## Searching crystals that contain silicon for a chosen elastic constant C11

In this example we search among 16 crystals that contain silicon. The goal is an elastic constant C11 of 120 GPa, within 10 GPa. We run PET-OMAD-S calculations in UPET, one candidate after another. We already know the formation energy for every candidate from earlier calculations. Here they are.

```
candidate     structure  formation energy (eV/atom)
BaAlSi            P-6m2                       -0.39
NbW3Si7Ge          I4mm                       -0.42
GaSi        zinc blende                        0.32
Si3Ge3N8             R3                       -0.65
La6MgSi          P4/mmm                       -0.28
Si14GeC           P-42m                        0.06
Si7GeSn2            R3m                        0.10
SiC         zinc blende                       -0.27
Si5Ge3Sn2           R3m                        0.10
Ir6Si2Ge            P-6                       -0.24
SiGe3             P-4m2                        0.01
Nb3VSiC3           P3m1                       -0.61
RuSi              P2_13                       -0.71
Si4GeCN8            R3m                       -0.49
MoSi4C5            P3m1                       -0.04
HfPtSi     half-Heusler                       -1.05
```

The formation energy is a good guide here. For crystals that contain silicon, earlier results show that a higher formation energy mostly means a lower elastic constant C11. We choose candidates with this in mind. The search starts at Nb3VSiC3. There the elastic constant C11 is 363 GPa. This result is too high. So we pick a crystal with a higher formation energy. We choose SiGe3, whose formation energy is 0.01 eV/atom. It gives 135 GPa. A straight line through the last two results puts the target at a formation energy of about 0.05 eV/atom. Of the remaining candidates, Si14GeC comes nearest (0.06 eV/atom), and it gives 152 GPa. With Si14GeC, we got further from the target. The rule of thumb did not work here. Other things besides the formation energy matter. The search goes on. To bring the value down I chose Si7GeSn2, whose formation energy of 0.10 eV/atom is higher. Its result is 123 GPa. That is a match. The crystal meets the target of 120 GPa, and the search ends after four runs.